Using SevenNet 0.13.0 with SevenNet-0, we search for the biaxial strain in the (0001) plane at which the in-plane stress of Ge2Sn4Te5Se (P3m1) comes to 1.05 GPa within 0.10 GPa. We can run calculations at -3, -1.5, +1.5 and +3 %, and at no other settings.

A first calculation at -3 % yields -1.66 GPa. So far the value is too low. Since more stretching needs more tensile stress, the next run moves to the side that this points to, with +1.5 %, and gives 0.63 GPa. A linear estimate through the two most recent results points to about +2.3 %. At +3 %, the nearest setting available, we get 1.11 GPa. That is within the tolerance, so the search stops here.